Goal: pick, from 10 crystals that contain zirconium, a crystal with a mean nearest-neighbour distance of 2.215 Å within 0.030 Å. The mean nearest-neighbour distance comes from PET-OMAD-S runs in UPET, one candidate at a time.

The following table gives the mean atomic mass of every candidate.

```
candidate          mean atomic mass (u)
Zr2TiNbSi8 (Amm2)                  45.7
Zr2Hf3N5 (Immm)                    78.8
Zr3TiO8 (C222)                     37.5
Zr3Al (Pm-3n)                      75.2
ZrNF (P2_1/c)                      41.4
Zr4HfCN4 (Imm2)                    61.1
ZrTiC2 (C2/m)                      40.8
ZrAl3 (I4/mmm)                     43.0
ZrSi5Ge3C3 (P3m1)                  40.5
ZrHfSi4 (Amm2)                     63.7
```

Earlier results show a trend within crystals that contain zirconium. A higher mean atomic mass mostly comes with a larger mean nearest-neighbour distance, which points to the next candidate.

The search begins with ZrHfSi4. Its mean nearest-neighbour distance comes out at 2.561 Å. Too high. The next choice is Zr2TiNbSi8, with a lower mean atomic mass of 45.7 u, and it returns 2.527 Å. Above target. Next comes Zr3TiO8, with a lower mean atomic mass (37.5 u), and the result is 2.005 Å. The straight line through the two latest results hits the target near a mean atomic mass of 40.8 u. ZrTiC2, at 40.8 u, is the nearest remaining choice and returns 2.207 Å. This crystal satisfies the target of 2.215 Å within the tolerance, and the search closes after four runs.